I go through 10 crystals that contain niobium one by one, calculating the density with PW91 in SIESTA, until one is within 0.300 g/cm³ of 5.039 g/cm³. For all candidates the mean atomic mass is known beforehand, as listed here:

| candidate | mean atomic mass (u) |
|---|---|
| TaNbV2O10 (Pm) | 38.3 |
| Hf2TaNbV8 (R3m) | 86.5 |
| NaNbO2 (P3m1) | 37.0 |
| Nb3AlPtW3 (R3) | 131.5 |
| NaNbS2 (P6_3/mmc) | 45.0 |
| HfNbCN (P3m1) | 74.4 |
| HfTa2Nb2C5 (Imm2) | 78.6 |
| NbAlW (P-6m2) | 101.2 |
| LiNbO3 (C2/m) | 29.6 |
| HfNbN (P3m1) | 95.1 |

My choice follows earlier results for crystals that contain niobium, in which a higher mean atomic mass mostly came with a higher density.

Run 1 is HfTa2Nb2C5, giving 11.324 g/cm³.

Above target, so I go to LiNbO3, with a lower mean atomic mass of 29.6 u, and get 3.935 g/cm³.

Drawing a straight line through the last two points, I expect the target near a mean atomic mass of 36.9 u. I take NaNbO2 (37.0 u) and get 5.237 g/cm³.

This is the crystal I was looking for, and the search ends after three runs.